We look for the pressure that brings the volume per atom of Nb3Si (Pm-3n) to 16.297 Å³, allowing a deviation of 0.030 Å³. Each run uses r2SCAN in GPAW. Runs are possible at 0, 2, 4, 6 and 8 GPa and at no other setting.

The first run, at 0 GPa, gives 16.552 Å³.

It is known that pressure lowers the volume per atom. Since the value so far is too high, this points the search toward 2 GPa, and that setting gives 16.378 Å³.

Since the last step helped but fell short, the next run goes further, to 6 GPa, and gives 16.058 Å³.

Between 2 GPa and 6 GPa the value passes the target, so 4 GPa is chosen next. The result is 16.214 Å³.

The settings 2 GPa and 4 GPa are neighbours, and the target of 16.297 Å³ lies between their results, but neither result is within the tolerance. The closer of the two is 2 GPa, with 16.378 Å³. A straight line between the two results reaches the target at about 3.0 GPa.